The question was at which share of Cr replaced by Nb the mean nearest-neighbour distance of Cr3Ga (Pm-3n) reaches 2.4482 Å, within 0.0200 Å. It was answered by calculations with PET-OMat-S in UPET. No runs can be made at settings other than 0, 33.3, 50, 83.3 and 100 %.

At 100 %, the first run gave 2.6727 Å. Since the first run already used an extreme setting and its value came out too high, the search could only continue in one direction. The next run was made at 83.3 %, which gave 2.6169 Å. A straight line through the last two runs reaches the target at about 33 %. The nearest available setting, 33.3 %, was run next and gave 2.4573 Å. This agrees with the target of 2.4482 Å within the tolerance. In total, three runs were made.